## Finding the right biaxial strain in the (11-20) plane for a chosen volume per atom in WO3 (P6/mmm)

We look for the biaxial strain in the (11-20) plane that gives WO3 (P6/mmm) a volume per atom of 14.747 Å³, within 0.060 Å³. Each run is an optB88-vdW calculation in CP2K. Runs were possible at a fixed set of settings only. These were -2.4, -1.2, 0, +1.2 and +2.4 %.

A first calculation at 0 % gives 15.035 Å³.

The current value is too high. Here the physics helps, since stretching a crystal usually gives it more volume. The next setting is therefore -1.2 %. It gives 14.735 Å³. The target is reached, and the search ends after two runs.